### Selection of a crystal by substitution energy from nitrogen-doped crystals that contain oxygen

Which of 9 nitrogen-doped crystals that contain oxygen has a substitution energy of 4.7 eV, within 0.2 eV? The substitution energy is calculated with PBEsol in VASP 6.6.1, one candidate at a time.

Known values of the distance to the site's neighbours, from previous calculations, for all candidates:

| candidate | crystal structure | defect | mean distance to neighbours (Å) |
|---|---|---|---|
| La2TaNbO8 | C2 | N-doped, cell of 24 atoms | 1.984 |
| Re2MoO9 | Cmmm | N-doped, cell of 24 atoms | 1.857 |
| CdCO | I2_12_12_1 | N-doped, cell of 24 atoms | 1.514 |
| Ga2CO | P3m1 | N-doped, cell of 36 atoms | 1.968 |
| CaPd3O4 | Pm-3n | N-doped, cell of 32 atoms | 1.958 |
| Si3GeO8 | Cmmm | N-doped, cell of 24 atoms | 1.841 |
| Ca6PtO8 | Fm-3m | N-doped, cell of 60 atoms | 2.360 |
| TaWO4 | Cmmm | N-doped, cell of 24 atoms | 1.991 |
| Ga3InCd2O8 | R-3m | N-doped, cell of 28 atoms | 2.080 |

For nitrogen-doped crystals that contain oxygen, earlier results link a larger distance to the site's neighbours to a higher substitution energy in most cases. Candidates are chosen with this in mind.

For N-doped CaPd3O4, the first candidate, the substitution energy is 2.8 eV. Too low. A crystal with a larger distance to the site's neighbours is chosen, N-doped Ga3InCd2O8 (2.080 Å), and gives 4.9 eV. The crystal meets the criterion, so no further candidate is needed. Total: two runs.